# Finding which of the crystals that contain lead reach a wanted transverse speed of sound

The question is which of 12 crystals that contain lead has a transverse speed of sound within 0.060 km/s of 1.742 km/s. Calculations with PBEsol in VASP 6.6.1 are made for one candidate after another. The mean atomic mass of each candidate is already known and listed below.

| candidate | structure | mean atomic mass (u) |
|---|---|---|
| Pb2TeSe | P4/mmm | 155.2 |
| Pb5Te4Se | R-3m | 162.5 |
| Pb2SeS | P4/mmm | 131.4 |
| SiSn2PbO8 | Cmmm | 50.1 |
| SrPb3Te4 | Pm-3m | 152.5 |
| SrHf2PbO6 | Fm-3m | 74.8 |
| BaZr2PbO6 | Amm2 | 62.3 |
| Sr3PbF8 | Pm-3m | 51.8 |
| Pb2SeS | Pmn2_1 | 131.4 |
| MgPbSe2 | R-3m | 97.4 |
| MgPbTeSe | R3m | 109.5 |
| SiGe2Pb | Pmm2 | 95.1 |

Within crystals that contain lead, earlier results show a trend. Those whose mean atomic mass is higher mostly have a transverse speed of sound that is lower. This trend guides which candidate is taken next. The first calculation is for Pb2SeS (Pmn2_1). It yields a transverse speed of sound of 1.930 km/s. Since the result is too high, SrPb3Te4 is chosen next for its higher mean atomic mass of 152.5 u. It yields 1.759 km/s. The result meets the target of 1.742 km/s within the tolerance. This crystal is the one sought, and the search ends after two runs.